So we have 11 crystals that contain magnesium to pick from. Target static permittivity: 12.24, tolerance 0.40. Calculations are LDA in the unnamed plane-wave code, one crystal at a time. Here is what earlier calculations give for the minimum direct gap of each candidate.

| candidate | structure | minimum direct gap (eV) |
|---|---|---|
| MgBe2As2 | P-3m1 | 2.5 |
| MgBe2N2 | P-3m1 | 5.5 |
| MgZnS2 | P-4m2 | 2.6 |
| Mg2HgSeS2 | Cm | 1.5 |
| MgZnTe2 | P-4m2 | 1.5 |
| MgZnO2 | P-4m2 | 2.0 |
| Mg2C3 | Pnnm | 2.6 |
| MgSe | rock salt | 2.6 |
| MgZnSe2 | P-4m2 | 1.8 |
| Mg6TeSe3S2 | P3m1 | 1.4 |
| Mg3ZnO4 | Pm-3m | 3.7 |

Earlier results for crystals that contain magnesium show a pattern. Those with a larger minimum direct gap mostly have a higher static permittivity. We use that to pick the next candidate. Start with MgZnS2. It comes out at 7.72. The value is too low, so we move to a larger minimum direct gap. We take Mg3ZnO4 (3.7 eV) and get 12.42. Good. This is the crystal we wanted.